Protocol: selecting one of the crystals that contain tellurium by its band gap

Which of 11 crystals that contain tellurium has a band gap of 1.06 eV, within 0.10 eV? I calculate the band gap candidate by candidate with r2SCAN in GPAW 26.7.0. I took the crystal structures from a previous relaxation with PBEsol.

The mean atomic mass is already known for each candidate:

```
candidate           mean atomic mass (u)
Sc6CoTe2 (P-62m)                      65
YTlTe2 (R-3m)                        137
Zn2TeSe (R3m)                         84
CaGaInTe4 (I-4)                      105
HgTe (I-4m2)                         164
LiAlTe2 (I-42d)                       72
TaCu3Te2Se2 (Cmm2)                    98
GaAgTe2 (I-42d)                      108
MnCd2Te2Se (Imm2)                    102
ZnTeO4 (F-43m)                        43
CdTe (I-4m2)                         120
```

In earlier results for crystals that contain tellurium, the ones with a higher mean atomic mass have mostly shown a smaller band gap. This guides which candidate I try next.

The first candidate is CdTe, which gives 0.00 eV. The value is below the target. I move to Zn2TeSe, whose mean atomic mass is lower (84 u), and obtain 1.09 eV. With this crystal the target is met, and I end the search after two runs.